To find which of 12 indium vacancies reaches a defect formation energy of 5.81 eV (within 0.20 eV), I ran PBE in the unnamed plane-wave code on one candidate after another.

I collected the outward shift of the neighbours of the candidates from earlier calculations in this table:

```
candidate,crystal structure,defect,mean outward shift of neighbours (Å)
InP,zinc blende,"In vacancy, cell of 31 atoms",-0.139
In8TeSeS6,Cm,"In vacancy (site 3 of 6), cell of 31 atoms",0.220
In3Cu5O4,P2,"In vacancy (3-fold site), cell of 23 atoms",-0.031
ZnIn2Se4,I-4,"In vacancy (site 2 of 2), −1% biaxial strain in the (001) plane, cell of 34 atoms",-0.645
YGaIn2O6,R3,"In vacancy (site 1 of 2), cell of 39 atoms",0.227
GaInS3,R3c,"In vacancy, cell of 29 atoms",-0.077
GaIn2As3,Cm,"In vacancy (site 3 of 4), cell of 35 atoms",-0.307
AlGa3In2N6,P3m1,"In vacancy (site 1 of 2), cell of 35 atoms",0.061
AlInHgSe2S2,C2,"In vacancy, cell of 34 atoms",-0.580
InAs,zinc blende,"In vacancy, cell of 31 atoms",-0.296
ScInCdO4,R3m,"In vacancy, cell of 27 atoms",0.284
Al2InN3,Cmc2_1,"In vacancy, cell of 47 atoms",0.191
```

Earlier results for indium vacancies suggest that the defect formation energy is mostly higher when the outward shift of the neighbours is larger. That guided my choice. I started with the In vacancy in In3Cu5O4, which gives 0.39 eV. The value is too low, so the In vacancy in YGaIn2O6 is tried next for its larger outward shift of the neighbours of 0.227 Å. It gives 8.13 eV. Linearly, the last two results point to an outward shift of the neighbours of about 0.150 Å. The nearest remaining crystal is the In vacancy in Al2InN3 with 0.191 Å. It comes out at 5.67 eV. The In vacancy in Al2InN3 meets the target with 5.67 eV, after three runs.